## Band gap of W4Se5S3 (P3m1) as a function of strain along [0001] under uniaxial stress

The strain along [0001] under uniaxial stress at which the band gap of W4Se5S3 (P3m1) equals 0.68 eV, to within 0.01 eV, is found by calculations in PySCF with LDA. The geometries come from an earlier relaxation with r2SCAN+D3(BJ). The set of settings for which results can be obtained is limited to 0, +0.75, +1.5 and +2.25 %.

At +1.5 %, the first run yields 0.75 eV.

The value lies above the target. With only one run, the direction is unknown, so 0 % is tried next. It yields 0.68 eV. The deviation from the target 0.68 eV is within the tolerance. The search ends here.